The question is which biaxial strain in the (100) plane brings the minimum direct gap of Ge2N2O (Cmc2_1) to 2.611 eV within 0.020 eV. It is answered by runs with PBE in VASP. Runs are possible only at -1, 0, +1 and +2 %.

At 0 %, the first calculation gives 2.710 eV.

The value is above the target. With one point the direction is unknown. A second run at +1 % gives 2.606 eV.

This is within the tolerance. The search ends.

An exact value of 2.611 eV would lie at about +0.95 %, by interpolation between the runs.